We want the mean nearest-neighbour distance of Ga2O3 (R-3c) to come to 1.930 Å, give or take 0.001 Å, by changing the strain along [0001] under uniaxial stress. Each run is a calculation with PBEsol in VASP. Only the following settings are available for runs: -2, -1, 0, +1 and +2 %.

The first run, at +1 %, gives 1.934 Å.

At this stage the value is too high. Physics helps with the next step: stretching a crystal usually moves its atoms apart. We therefore choose -1 %, which gives 1.930 Å. Since this is within the tolerance, the search is finished after two runs.